The aim here is to find the biaxial strain in the (001) plane at which the mean nearest-neighbour distance of BAs (zinc blende) reaches 2.08 Å, within 0.01 Å. Calculations with LDA in CP2K provide the answer. Because runs can only be performed at -1.5, 0, +1.5 and +3 %, the question comes down to choosing among these settings.

The search begins at +1.5 %, where the result is 2.06 Å. It is known that stretching a crystal usually moves its atoms apart. Since the value found so far is too low, the search shifts accordingly to +3 %, where the result is 2.08 Å. With that, the target of 2.08 Å is met within the tolerance, and two runs turned out to be enough.